Which share of Ta replaced by Ti gives Ta (bcc) the wanted lattice parameter a

This search looks for the share of Ta replaced by Ti at which the lattice parameter a of Ta (bcc) comes to 3.289 Å, within 0.005 Å, using PET-OMat-S in UPET. For this question, the workflow performs runs at 0, 25, 50, 75 and 100 % and at no intermediate setting.

We start at 75 % and obtain 3.260 Å. This is too low, and one run does not show which way to move, so the second run goes to 50 %. It gives 3.273 Å. A straight line through the last two runs reaches the target at about 19 %. The nearest available setting is 25 %, which gives 3.300 Å. Between 25 % and 50 % there is no further setting, and the target of 3.289 Å sits between their results. Neither is within the tolerance. The search reports 25 % as the closest, at 3.300 Å, and estimates by a straight line that the target lies near 35 %.